Finding the biaxial strain in the (001) plane at which CdF2 (fluorite) reaches a target minimum optical phonon frequency

Question: at which biaxial strain in the (001) plane does the minimum optical phonon frequency of CdF2 (fluorite) reach 223.33 cm⁻¹, within 1.00 cm⁻¹? Calculations with PBEsol in VASP answer it. Runs are possible only at -3.6, -2.4, -1.2 and 0 %.

At −2.4 %, the first result is 237.51 cm⁻¹. This exceeds the target, but one result cannot say which way to move. A second run at −1.2 % gives 231.13 cm⁻¹.

A straight line through the last two runs reaches the target near +0.3 %. The nearest available setting is 0 %, which gives 223.19 cm⁻¹. The result is close enough to the target of 223.33 cm⁻¹. The search stops here.